The search seeks, among 10 sheets that contain hydrogen, one with an ionisation energy of 4.862 eV to within 0.100 eV, calculating each candidate in turn with PBE+D3(BJ) in Quantum ESPRESSO 7.5.

For each candidate, the band gap from earlier calculations is as follows.

```
candidate          form  band gap (eV)
H3OF           2 layers            7.0
Na2SnH6O6  single layer            3.9
Mg4H2O5    single layer            2.6
SrH4O3         2 layers            4.1
CaH2O2     single layer            3.7
MgH2O2         2 layers            3.3
MgAl2H8        3 layers            4.5
AlHO2      single layer            4.3
LiPH2O2        2 layers            5.3
HC             2 layers            3.5
```

Earlier results for sheets that contain hydrogen show that those with a larger band gap mostly have a higher ionisation energy, which guides the choice of candidates. MgH2O2 is taken first and gives 4.483 eV. Too low, so the search turns to a larger band gap, choosing HC (3.5 eV), which gives 4.766 eV. This meets the target of 4.862 eV within the tolerance, so the crystal is the one looked for.